Among 12 crystals of three elements, we are looking for one with a basal-plane phonon-limited resistivity at 300 K of 28 μΩ cm, within 1 μΩ cm. We compute the basal-plane phonon-limited resistivity at 300 K for one crystal after another, using PBEsol in the unnamed plane-wave code.

Each candidate's Drude plasma energy is already known from earlier calculations, and the table collects them:

```
candidate  structure  Drude plasma energy (eV)
TiWN          I4_1md                      3.58
InAuPd2        P-3m1                      5.94
AlRh2W        P4/mmm                      5.27
Hf2PC           R-3m                      5.25
Mo2SiP         P-6m2                      4.30
AlGaIr2       P4/mmm                      4.70
Al4CuRh         I422                      6.31
HfTiB2        P4/mmm                      6.92
Nb2AlC          R-3m                      4.49
LaRu2Ge2      I4/mmm                      4.13
AlIr2W        P4/mmm                      5.78
AgPt2Ru         P3m1                      5.35
```

To choose the next candidate, we lean on earlier results for crystals of three elements, which show that those with a higher Drude plasma energy mostly have a lower basal-plane phonon-limited resistivity at 300 K. We begin with AgPt2Ru. The calculation gives 22 μΩ cm. With the value below the target, AlGaIr2 is tried next for its lower Drude plasma energy of 4.70 eV. The result is 8 μΩ cm. With AlGaIr2 we actually got further from the target, which the rule of thumb didn't predict. Clearly the Drude plasma energy doesn't decide everything. As the result falls short of the target, TiWN, with a lower Drude plasma energy of 3.58 eV, is calculated next and gives 35 μΩ cm. From the last two results, a straight line says we need a Drude plasma energy of roughly 3.87 eV. Among the remaining crystals, LaRu2Ge2 is nearest with 4.13 eV. Its result is 29 μΩ cm. This is the crystal we were looking for, so the search ends here.